At what pressure does the band gap of InP (zinc blende) reach 0.56 eV, within 0.03 eV? We answer this with PBE calculations in the unnamed plane-wave code. Runs are limited to -2, -1, 0, 0.3, 0.7, 1.5, 3, 5, 7.5 and 10 GPa, and no intermediate settings are available.

A first calculation is made at -2 GPa and gives 0.24 eV. At the extreme setting used first, the value was too low. Settings on one side are therefore the only ones left, and 0.3 GPa was tried next. It gave 0.47 eV. From the last two runs, a linear estimate puts the target at roughly 1.20 GPa. The run at 1.5 GPa, the nearest available setting, gives 0.57 eV. The deviation from the target is now within the tolerance. In all, three runs were made.

The following table collects all of these runs in the sequence in which they were performed.

| pressure (GPa) | band gap (eV) |
|---|---|
| -2 | 0.24 |
| 0.3 | 0.47 |
| 1.5 | 0.57 |